# Finding the strain along [001] under uniaxial stress that gives BaAg2SnSe4 (I222) a target density

This search asks at which strain along [001] under uniaxial stress the density of BaAg2SnSe4 (I222) reaches 5.611 g/cm³, within 0.007 g/cm³. PBE calculations in VASP 6.6.1 answer it. Runs exist only at the following settings: -3, -1.5, 0, +1.5 and +3 %.

Starting at 0 %, the calculation gives 5.558 g/cm³. Because the value is too low and stretching a crystal usually lowers its density, the search chooses −3 % next. That run returns 5.627 g/cm³. The runs at −3 % and 0 % enclose the target. A run at −1.5 %, between the two, yields 5.592 g/cm³. The search ends without a match. The target of 5.611 g/cm³ lies between the results for the neighbouring settings −3 % and −1.5 %, yet both miss the tolerance. Of the two, −3 % comes closest with 5.627 g/cm³. Linear interpolation puts the target at roughly −2.3 %.